Selection of point defects in crystals that contain gallium by maximum gap near the Fermi level

The task is to identify which of 10 point defects in crystals that contain gallium has a maximum gap near the Fermi level of 0.370 eV, within 0.080 eV. The maximum gap near the Fermi level is calculated for one candidate at a time with r2SCAN in VASP.

The table below lists the distance to the site's neighbours of each candidate, as known from earlier calculations.

| candidate | crystal structure | defect | mean distance to neighbours (Å) |
|---|---|---|---|
| AlGa3Sb2As2 | Pmm2 | 12.5% Ge | 2.4512 |
| GaAlN2 | Cm | 12.5% Si | 1.7827 |
| GaIn3P4 | R3m | Pb-doped, cell of 32 atoms | 2.6631 |
| InGaZnO4 | R3m | Ca-doped, cell of 28 atoms | 2.3294 |
| Y2ScGaN4 | R-3m | 25% Ca | 2.4725 |
| AlGa5As6 | Pm | Hg-doped, cell of 24 atoms | 2.5880 |
| GaSe | – | As-doped, sheet, cell of 36 atoms | 2.4045 |
| Al4GaAs5 | Cm | 8.33% Cd | 2.6073 |
| Mg2Al3GaO8 | Cm | Sn-doped, cell of 28 atoms | 2.2544 |
| AlGaAsP | P3m1 | In-doped, cell of 32 atoms | 2.5448 |

Earlier results for point defects in crystals that contain gallium show that those with a larger distance to the site's neighbours mostly have a smaller maximum gap near the Fermi level. This guides the choice of the next candidate. The first candidate is Al4GaAs5 with 8.33% Cd, whose maximum gap near the Fermi level comes out as 1.720 eV. To lower the result, the next crystal has a larger distance to the site's neighbours: Pb-doped GaIn3P4, at 2.6631 Å. Its calculation gives 0.352 eV. This is the crystal in question, and no further candidates are examined.